To establish the isotropic strain that gives PtS2 (CdI2 type) a volume per atom of 16.98 Å³ (tolerance 0.10 Å³), a series of PBEsol calculations was performed with the unnamed plane-wave code. Runs are available at -3, -2.5, -2, -1.5, -1, -0.5, 0, +0.5, +1.5, +2 and +3 % and at no other settings.

An initial calculation at −2.5 % returned 14.86 Å³. It is known that a stretched lattice has more volume per atom. With the current value too low, the search moved to 0 %, where the result was 16.03 Å³.

The last two results, joined by a straight line, point to about +2.03 %. A calculation at the nearest available setting, +2 %, gave 17.01 Å³. With this value inside the tolerance, the search was concluded.